To identify which of 12 crystals that contain gallium had a band gap of 2.593 eV within 0.200 eV, the candidates were calculated individually with GLLB-SC in GPAW. The crystal structures had been relaxed beforehand with PBE. Values of the mean atomic mass, already known for every candidate, are given in the table below.

| candidate | structure | mean atomic mass (u) |
|---|---|---|
| Al3Ga3AsP5 | P1 | 43 |
| Sc2GaN3 | P-3m1 | 34 |
| ScGa3O6 | Cm | 35 |
| GaInS2 | I222 | 62 |
| Ga5SbP4 | Imm2 | 59 |
| GaInN2 | P-4m2 | 53 |
| AlGa3P4 | P-43m | 45 |
| Ga3AlN4 | P3m1 | 37 |
| Ga3InAsP3 | Amm2 | 61 |
| Ga4Se3S3 | P1 | 61 |
| GaP | R-3m | 50 |
| Al7GaN8 | Pm | 23 |

For crystals that contain gallium, previous results indicated that the mean atomic mass and the band gap mostly moved in opposite directions, those with a higher mean atomic mass having a smaller band gap. This informed the selection.

For Ga5SbP4, the first candidate, the calculated band gap was 0.996 eV. The value lay below the target, so the search moved to a lower mean atomic mass. For AlGa3P4, with 45 u, the calculation gave 2.633 eV. This result identified the crystal that had been sought, after two runs.